At what pressure does Ge3SnTe4 (Pmmm) have a volume per atom of 26.648 Å³, within 0.040 Å³? Calculations with PBEsol in VASP answer this. The data cover the settings 0, 0.5, 1 and 2 GPa and no others.

A first calculation at 0 GPa returns 27.109 Å³.

So far the result is too high, and pressure lowers the volume per atom. The search therefore moves to 0.5 GPa, which gives 26.876 Å³.

The last two runs, joined by a straight line, point to roughly 0.99 GPa. 1 GPa is the closest setting available and yields 26.648 Å³.

With that, the result lies within the tolerance, and the search stops after three runs.